**Finding the strain along [010] under uniaxial stress that gives CoNi3Si8 (C2/m) a set volume per atom**

At which strain along [010] under uniaxial stress does CoNi3Si8 (C2/m) reach a volume per atom of 13.11 Å³, within 0.01 Å³? PET-OMat-S calculations in UPET answer this. The search is restricted to the settings -1, 0, +1 and +2 %.

Start at +2 %, which gives 13.19 Å³.

The value is too high. Since stretching a crystal usually gives it more volume, the next setting is 0 %, which gives 13.10 Å³.

The answer is 0 %, where the value is 13.10 Å³, found in two runs.

Between the runs, an interpolation puts exactly 13.11 Å³ at about +0.22 %.